### Finding the share of Mo replaced by W at which MoTe2 (single layer) reaches a set lattice parameter b

Sought is the share of Mo replaced by W that brings the lattice parameter b of MoTe2 (single layer) to 6.280 Å, to within 0.003 Å, as calculated with PBEsol in CP2K. Results can be obtained for 0, 25, 50, 75 and 100 %, and for no other settings.

Run one is made at 100 % and gives 6.267 Å. Result of the first run: too low, at an extreme setting. That leaves the settings on one side only. Next: 50 %, which gives 6.292 Å. The straight line through the last two points meets the target near 74 %. Next, then, is 75 %, with 6.278 Å. The search therefore ends here, after three runs, with a result close enough to 6.280 Å.